**A worked example: biaxial strain in the (001) plane and the band gap of SiCO4 (P2_1)**

Here we search for one setting. What biaxial strain in the (001) plane brings the band gap of SiCO4 (P2_1) to 5.904 eV? We accept any result within 0.020 eV. The runs use VASP 6.6.1 with PBEsol. Keep in mind that we cannot pick any setting we like. Runs exist for -2.4, -1.2, 0, +1.2 and +2.4 % and nothing else.

The first run is at +1.2 %. It gives 6.130 eV. That is too high. One run does not tell us which way to go. So we make a second run, at 0 %. It gives 6.245 eV.

Fit a straight line to the last two points. The target falls at roughly +3.6 %. So we run at +2.4 %, the nearest setting. We get 5.912 eV. The result lies within the tolerance. The search is over after three runs.